# A crystal with the chosen Fermi velocity among crystals that contain manganese

Among 9 crystals that contain manganese, which one reaches a Fermi velocity of 6.299 ×10⁵ m/s, to within 0.090 ×10⁵ m/s? Candidates are calculated one by one with PBEsol in SIESTA. Below, the candidates are listed with their mean nearest-neighbour distance, taken from earlier calculations.

```
candidate           mean nearest-neighbour distance (Å)
MnPd (CsCl type)                                 2.6623
MnCr2Co (P3m1)                                   2.4316
Mn2ZnNi (P4/mmm)                                 2.4985
MnCoPtRu (P4mm)                                  2.5422
MnZn3 (Cu3Au type)                               2.6394
MnWAsP (P3m1)                                    2.3763
LaMnAg2 (P4/mmm)                                 2.8820
MnO2 (fluorite)                                  2.0443
Mn2CoAu (P4/mmm)                                 2.5650
```

Earlier results for crystals that contain manganese show that those with a larger mean nearest-neighbour distance mostly have a higher Fermi velocity. This guides the choice of the next candidate.

The calculation for Mn2ZnNi, the first candidate, gives 3.171 ×10⁵ m/s. The value falls short, so I move to MnPd, where the mean nearest-neighbour distance is larger (2.6623 Å). It gives 6.241 ×10⁵ m/s. That matches the target of 6.299 ×10⁵ m/s, and the search stops after two runs.